# Finding the right pressure for a target volume per atom of Co2Ni2SiGe (P3m1)

The question here: at what pressure does the volume per atom of Co2Ni2SiGe (P3m1) reach 10.72 Å³, within 0.02 Å³? We answer it with PBEsol calculations in VASP. Only the settings 0, 2.5, 5 and 7.5 GPa can actually be computed here.

Starting at 0 GPa, we obtain 10.84 Å³. We are too high at the moment. Recall that pressure lowers the volume per atom. Following that, we try 5 GPa next, which gives 10.61 Å³. Going by a straight line through the two latest runs, the target sits at about 2.6 GPa. We run at 2.5 GPa and obtain 10.72 Å³. This is within the tolerance, and no further runs are needed.

The table below lists all the runs described above, in the order they were made.

```
pressure (GPa)  volume per atom (Å³)
0                              10.84
5                              10.61
2.5                            10.72
```